This section determines the thickness of a film with (110) faces at which the band gap of CdSe (zinc blende) equals 1.9 eV to within 0.1 eV, using PBEsol calculations in FLEUR. The calculations were performed on structures relaxed beforehand with r2SCAN. Calculations can be carried out only at 4.3, 6.5, 8.7 and 10.9 Å.

At 6.5 Å, the first calculation yields 1.4 eV.

As the result is too low and its dependence on the setting is not yet known, a second run follows at 10.9 Å, which yields 1.2 eV.

The value moved away from the target. Reversing direction, the run at 4.3 Å gives 1.9 eV.

The result is within the tolerance, so the search is complete after three runs.

All runs discussed in this section are summarised in the table below, in the order of execution.

| thickness (Å) | band gap (eV) |
|---|---|
| 6.5 | 1.4 |
| 10.9 | 1.2 |
| 4.3 | 1.9 |